For WMoSe2S2 (P-6m2), the biaxial strain in the (0001) plane yielding a band gap of 0.770 eV to within 0.002 eV is sought. LDA calculations with GPAW 26.7.0 are used for this purpose. Structural relaxation was performed separately, using PBE+D3(BJ), before the properties were computed. Only the settings -1, -0.5, 0, +0.5 and +1 % were accessible to the calculations.

A value of 0.773 eV results from the initial calculation at 0 %. This exceeds the target, and with only one run available the direction of change is unknown. A run at +1 % gives 0.688 eV. With the target enclosed by the results at 0 % and +1 %, the next calculation is made at +0.5 %, between the two, and gives 0.769 eV. The target of 0.770 eV is thus met within the tolerance, and no further runs were required. If the runs are interpolated, exactly 0.770 eV is reached at about +0.375 %.